# Which of the crystals that contain platinum has the maximum zone-centre phonon frequency without LO shift we need

To find which of 12 crystals that contain platinum has a maximum zone-centre phonon frequency without LO shift within 7.00 cm⁻¹ of 350.77 cm⁻¹, I calculated the candidates in turn with MACE-MPA-0, using MACE. For guidance I used the known mean atomic mass of each candidate, given in this table.

```
candidate       structure  mean atomic mass (u)
MnFe2Pt9           P4/mmm                160.20
ZrNi2PtSi4             Pm                 64.50
NbPtSi       half-Heusler                105.36
Mg2Pt        antifluorite                 81.23
Co2Ni6Pd3Pt          Pmm2                 82.03
CoCu6Pt             P-6m2                 79.41
Co2PtRh              P2/m                103.96
Co2Cu4Pt              R3m                 81.02
FePtSiGe             P2_1                 87.91
Co3PtSiGe3             Pm                 77.23
Co3Pt          Cu3Au type                 92.97
TiHgPt2           Heusler                159.65
```

For crystals that contain platinum, previous results suggest that a higher mean atomic mass tends to mean a lower maximum zone-centre phonon frequency without LO shift, and I picked candidates accordingly. The first crystal I calculated was Co2Ni6Pd3Pt, which gave 242.60 cm⁻¹. As the last result was too low, the search moved to a lower mean atomic mass and took ZrNi2PtSi4 (64.50 u), giving 388.45 cm⁻¹. A linear estimate from the two latest results gives a mean atomic mass near 69.03 u. I picked Co3PtSiGe3, whose mean atomic mass of 77.23 u is closest, and found 355.20 cm⁻¹. That makes this the crystal I was after, matching 350.77 cm⁻¹ closely enough.